### Crystals that contain oxygen: selection by effective electron mass

For 9 crystals that contain oxygen, the question is which one reaches an effective electron mass of 0.300 mₑ within 0.010 mₑ. One candidate after another is calculated with PBE+D3(BJ), using CP2K. Structural relaxation preceded the calculations and was carried out with PBEsol. For each candidate, the band gap is known from earlier calculations and is given here.

```json
[
  {"candidate": "Al2GaInO6", "structure": "Cm", "band gap (eV)": 2.8},
  {"candidate": "Zn2SiSnO6", "structure": "R3", "band gap (eV)": 2.3},
  {"candidate": "K3NaTe2O6", "structure": "P-3", "band gap (eV)": 3.5},
  {"candidate": "MgZn2CdO4", "structure": "Cm", "band gap (eV)": 0.9},
  {"candidate": "Li5AsO", "structure": "F-43m", "band gap (eV)": 0.4},
  {"candidate": "MgZn4O5", "structure": "Cm", "band gap (eV)": 1.1},
  {"candidate": "Cd2As2O7", "structure": "C2/m", "band gap (eV)": 1.7},
  {"candidate": "Li5PO", "structure": "F-43m", "band gap (eV)": 0.6},
  {"candidate": "Na2HIO", "structure": "Pnma", "band gap (eV)": 3.4}
]
```

Earlier results for crystals that contain oxygen show that those with a larger band gap mostly have a larger effective electron mass, and this guides the choice. The search starts with Na2HIO, whose effective electron mass is found to be 0.394 mₑ. Because the last result is too high, Al2GaInO6 is chosen next for its smaller band gap, 2.8 eV. It yields 0.307 mₑ. This crystal is therefore the one sought, and the search ends.